Finding a crystal with a required density among crystals of three elements

We wish to identify which of 13 crystals of three elements comes within 0.30 g/cm³ of a density of 7.06 g/cm³. Each candidate is calculated separately in VASP with PBE.

We already know the mean atomic mass of all candidates. It is listed below.

\begin{tabular}{lrr}
\hline
candidate & structure & mean atomic mass (u) \\
\hline
Ga5As3P2 & I-4m2 & 63.5 \\
ZnGa2O4 & spinel & 38.4 \\
Sr2HfF3 & P6/mmm & 68.5 \\
Y3Zr2F & R-3m & 78.0 \\
Zr2BeS4 & P4/mmm & 45.7 \\
SmBiH3 & cubic perovskite & 72.5 \\
Li6GeBr2 & P4/mmm & 30.5 \\
Zr3W4Se & P4/mmm & 136.0 \\
Al2GaP3 & I-4m2 & 36.1 \\
TlPdN & P6/mmm & 108.3 \\
Mg2BeS3 & P-4m2 & 25.6 \\
Ti2AlN3 & P-3m1 & 27.5 \\
ErSc2Sb3 & Amm2 & 103.7 \\
\hline
\end{tabular}

Among crystals of three elements, a higher mean atomic mass has mostly gone together with a higher density in earlier results. This helps us decide which candidate to try next.

1. To begin with, we calculate ZnGa2O4 and find a density of 5.89 g/cm³.
2. This is too low, so we next choose a crystal with a higher mean atomic mass: Zr2BeS4, whose mean atomic mass is 45.7 u. It gives 3.17 g/cm³.
3. This is a step in the wrong direction, although the rule of thumb suggested otherwise. The mean atomic mass is clearly not all that counts, as the case of Zr2BeS4 shows. We are below the target, so we look for a higher mean atomic mass. The choice falls on Y3Zr2F, with 78.0 u, which gives 5.27 g/cm³.
4. A straight line through the last two results places the target at a mean atomic mass of about 105.5 u. Of the remaining candidates, ErSc2Sb3 comes nearest, with 103.7 u, and it gives 6.95 g/cm³.

This is the crystal we were looking for, and the search ends here after four runs.